Which of 10 crystals of three elements has an elastic constant C13 of 50.72 GPa, within 7.00 GPa? The elastic constant C13 is calculated with PET-OMat-S in UPET 0.3.1, one candidate at a time. Earlier calculations have given the mean nearest-neighbour distance for every candidate. These values are collected below.

| candidate | structure | mean nearest-neighbour distance (Å) |
|---|---|---|
| GdYN2 | P-6m2 | 2.340 |
| InNi2Cu | P-6m2 | 2.505 |
| HfNb6N7 | R-3m | 2.219 |
| Pd4SiGe | P4/mmm | 2.491 |
| ZrTa2N3 | P-3m1 | 2.218 |
| ZnCd2Te3 | I-4m2 | 2.781 |
| TiNbAl6 | P4/mmm | 2.721 |
| Al3NiPt | P3m1 | 2.484 |
| TiCdN2 | R-3m | 2.193 |
| CoCuPt2 | R3m | 2.582 |

In earlier results for crystals of three elements, the mean nearest-neighbour distance and the elastic constant C13 mostly change in opposite directions: a larger mean nearest-neighbour distance is accompanied by a lower elastic constant C13. The choice of candidates follows this trend.

The search is begun with HfNb6N7, for which 227.77 GPa is obtained.

Since the result is too high, a larger mean nearest-neighbour distance is required. The candidate TiNbAl6 (2.721 Å) gives 51.99 GPa.

The target, 50.72 GPa, is met by this crystal, which is therefore the one sought.